Aim: find the biaxial strain in the (001) plane at which W3MoO12 (P4) has a strain normal to the plane of 0.8 %, within 0.1 %. Calculations with PET-OMAD-S in UPET. Only the following settings are open for runs: -2, -1, +1 and +2 %.

At +1 % the first run gives -0.4 %. With the value too low, -2 % is taken next, since a crystal that is stretched in a plane usually gets thinner across it. Obtained: 1.0 %. Since the target falls between the results at -2 % and +1 %, the next run is at -1 %. It gives 0.4 %. Search ended without a match. The results for -2 % and -1 %, which are neighbouring settings, lie on either side of 0.8 %, both outside tolerance. -2 % is closest at 1.0 %. Interpolated setting for the target: about -1.7 %.

Below is a list of each run from first to last.

| strain (%) | normal strain (%) |
|---|---|
| 1 | -0.4 |
| -2 | 1.0 |
| -1 | 0.4 |